We want a crystal with an effective electron mass of 0.342 mₑ, to within 0.020 mₑ, from a list of 12 crystals that contain magnesium. The calculations, with PBEsol in the unnamed plane-wave code, go one candidate at a time.

The starting point is the band gap of each candidate, which earlier calculations have already supplied:

```
candidate     structure  band gap (eV)
Mg2Nb2O7           C2/m            3.4
MgCdSi2P4           I-4            1.3
MgZnCd2Te4           Pm            1.0
Mg2ZrTiO6          I4mm            2.9
MgZnSi2O6          I222            4.0
MgTe3           P-42_1m            0.4
MgPb2Se2S        Cmc2_1            0.9
MgZn4O5            Imm2            1.0
MgZnCd2S4          P3m1            1.5
MgCu2SiSe2S2       Fmm2            1.2
MgZn2CdTe4           Pm            1.0
MgPb2Br6          P-31m            2.1
```

Previous results for crystals that contain magnesium point to a pattern. Those with a larger band gap tend to have a larger effective electron mass, and this pattern steers the search. We start with Mg2ZrTiO6. Its effective electron mass is 0.507 mₑ. This is too high, so the next candidate should have a smaller band gap: MgPb2Br6, with 2.1 eV. It gives 0.349 mₑ. With this, the target of 0.342 mₑ is met within the tolerance, and the search among the crystals is over.